Which strain along [100] under uniaxial stress gives ZrHfBr4Cl4 (P2) the wanted mean nearest-neighbour distance

The target is a mean nearest-neighbour distance of 2.4684 Å for ZrHfBr4Cl4 (P2), with a tolerance of 0.0005 Å. The setting varied is strain along [100] under uniaxial stress. Each run is a PBE+D3(BJ) calculation in VASP 6.6.1. The settings that can be computed are -1.5, 0, +1.5 and +3 %.

First run: 2.4620 Å at -1.5 %. A value that is too low calls for a change of setting. It is known that stretching a crystal usually moves its atoms apart. This points to 0 %. With 0 %, the value is 2.4652 Å.

The next setting comes from a straight line through the last two runs, which gives about +1.5 %. The nearest available choice is +1.5 %. The run there gives 2.4685 Å. This is within the tolerance of the target. The search ends.